## Finding the biaxial strain in the (001) plane that gives a target mean nearest-neighbour distance for Sr2HfTiO6 (Amm2)

For Sr2HfTiO6 (Amm2), I searched for the biaxial strain in the (001) plane that gives a mean nearest-neighbour distance of 2.0933 Å within 0.0010 Å, using PBE in VASP 6.6.1. The setting can only take the values -2, -1, 0, +1 and +2 %.

At 0 % the result is 2.0869 Å. The last value is too low, and stretching a crystal usually moves its atoms apart. The next setting is therefore +2 %, with a result of 2.0986 Å. A straight-line estimate through the last two runs gives about +1.1 %. Running the nearest setting, +1 %, yields 2.0930 Å. The target was 2.0933 Å, and this result is within the tolerance, which ends the search.

For reference, here are the runs in the sequence they were done.

\begin{tabular}{lr}
\hline
strain (\%) & mean nearest-neighbour distance (Å) \\
\hline
0 & 2.0869 \\
2 & 2.0986 \\
1 & 2.0930 \\
\hline
\end{tabular}